### A target Drude plasma energy among crystals with the Heusler structure

The task is to find, among 10 crystals with the Heusler structure, one with a Drude plasma energy of 6.8 eV, give or take 0.1 eV. Each candidate is calculated in turn with PBE in VASP. For each candidate, the Fermi velocity comes from earlier calculations. They are listed below.

| candidate | mean Fermi velocity (×10⁵ m/s) |
|---|---|
| MnInNi2 | 4.7 |
| LiMg2Zn | 10.9 |
| Zn2CuAu | 13.6 |
| LiAl2Rh | 8.1 |
| ScInAg2 | 6.1 |
| LiPd2Sb | 7.8 |
| LiAl2Ir | 7.6 |
| LiPd2Ge | 7.0 |
| MgScAg2 | 4.9 |
| TiAl2Ag | 2.9 |

Past calculations on crystals with the Heusler structure point to a trend. A higher Fermi velocity mostly comes with a higher Drude plasma energy. This guides the choice of candidates. Starting with LiAl2Ir, we get 7.0 eV. That is too high, so the next candidate should have a lower Fermi velocity. The choice is LiPd2Ge, whose Fermi velocity is 7.0 ×10⁵ m/s. It gives 6.8 eV. This crystal is the one the search was looking for.